### Searching crystals of space group F-43m for a wanted longitudinal speed of sound

Among 13 crystals of space group F-43m, I searched for one with a longitudinal speed of sound of 5.2 km/s, to within 0.2 km/s, calculating candidates one by one with SevenNet-l3i5 in SevenNet.

Earlier calculations give the following mean nearest-neighbour distance for the candidates:

| candidate | mean nearest-neighbour distance (Å) |
|---|---|
| MgGa4CdO8 | 2.03 |
| MgZnIn4O8 | 2.10 |
| CsKSiF6 | 2.03 |
| MgZnAl4O8 | 1.94 |
| CsRbHfCl6 | 2.75 |
| MgAl4CdO8 | 1.96 |
| MgIn4CdO8 | 2.16 |
| BaSrZrTiO6 | 2.18 |
| SrTiGaIr | 2.85 |
| LiBeCuIr | 2.43 |
| Cd4SiSnO8 | 1.96 |
| GaW4Se8 | 2.48 |
| BaNaZrTaO6 | 2.20 |

The choice is guided by earlier results for crystals of space group F-43m, where a larger mean nearest-neighbour distance has mostly come with a lower longitudinal speed of sound.

Starting with MgZnAl4O8, I obtain a longitudinal speed of sound of 8.9 km/s.

That is too high, so I take a crystal with a larger mean nearest-neighbour distance: GaW4Se8, with 2.48 Å. It gives 3.7 km/s.

That is too low, so I take a crystal with a smaller mean nearest-neighbour distance: BaNaZrTaO6, with 2.20 Å. It gives 6.6 km/s.

Going by a straight line through the last two results, the target lies near a mean nearest-neighbour distance of 2.34 Å. The closest remaining candidate is LiBeCuIr, at 2.43 Å, which gives 5.1 km/s.

This is the crystal I was looking for.